To establish the thickness of a film with (11-20) faces at which the minimum direct gap of CdZnS2 (R3m) equaled 1.803 eV to within 0.010 eV, a series of PBEsol calculations was run in Quantum ESPRESSO 7.5. Only the settings 5.9, 7.9, 9.9 and 11.8 Å were available for the calculations.

The first run, at 7.9 Å, gave 1.966 eV. The result exceeded the target. Since one run could not indicate the direction, a further run followed at 5.9 Å, which gave 2.011 eV. The previous step moved away from the target. A run on the opposite side, at 11.8 Å, yielded 1.796 eV. This met the target of 1.803 eV within the tolerance, completing the search after three runs.